## Screening of crystals that contain tantalum for a chosen value of the formation energy

This search targets a formation energy of -1.3853 eV/atom (within 0.0600 eV/atom) among 9 crystals that contain tantalum. I calculate candidates one by one with r2SCAN in VASP. For each candidate, earlier calculations provide the mean nearest-neighbour distance, which I list below.

```
candidate   structure  mean nearest-neighbour distance (Å)
TaInO4         Cmc2_1                               1.9608
TaAsO4          P-4m2                               2.0175
TiTa2C3          Immm                               2.1999
HfTaNbN3         I4mm                               2.1734
ZrTaV2Si4        Pmm2                               2.5151
LuTaS2          P-6m2                               2.5362
TaB2           P6/mmm                               2.0019
TaCr2CN2         P3m1                               2.0708
HfTiTa2Si8         Cm                               2.5093
```

For crystals that contain tantalum, earlier results indicate that the formation energy is mostly higher where the mean nearest-neighbour distance is larger. This guides my choice.

I start with LuTaS2, whose formation energy comes out as -1.1257 eV/atom. Too high. A crystal with a smaller mean nearest-neighbour distance comes next, namely HfTiTa2Si8 at 2.5093 Å, which gives -0.3929 eV/atom. The result for HfTiTa2Si8 moved away from the target, against the rule of thumb, so the mean nearest-neighbour distance is not all that matters. With the result above the target, I move to HfTaNbN3, whose mean nearest-neighbour distance of 2.1734 Å is smaller. The calculation gives -1.4182 eV/atom. The value agrees with -1.3853 eV/atom within the tolerance, so this crystal is the answer to the search.